The biaxial strain in the (111) plane giving a volume per atom of 26.97 Å³ ± 0.03 Å³ for CdTe (rock salt) is sought. Runs are made with PBEsol in GPAW. Only the settings -1.5, -0.75, 0, +0.75 and +1.5 % are available for calculation.

Starting at 0 %, a value of 26.80 Å³ is found.

The value so far is too low. Since stretching a crystal usually gives it more volume, the next setting was taken on the side this indicates: +0.75 %, which gave 26.97 Å³.

The value is within the tolerance, and the search was stopped here, after two runs.